Biaxial strain in the (010) plane needed for a chosen density in TiPtSi (Pnma)

The question is which biaxial strain in the (010) plane gives TiPtSi (Pnma) a density of 10.471 g/cm³, within 0.020 g/cm³. It was answered by calculations with PBEsol in the unnamed plane-wave code. Calculations are available only at the following settings: -2, -1, 0, +1 and +2 %.

The first run, at 0 %, gives 10.317 g/cm³. The value so far is too low. Since stretching a crystal usually lowers its density, the next setting to try is -2 %, which gives 10.535 g/cm³. A straight-line estimate through the last two runs lands at about -1.4 %. Since -1 % is the nearest available setting, that was run next, giving 10.425 g/cm³. Neither -2 % nor -1 % gives a result within the tolerance, although these two neighbours enclose the target of 10.471 g/cm³. A straight line between their results reaches the target near -1.4 %. The best available setting is -1 %, which gives 10.425 g/cm³.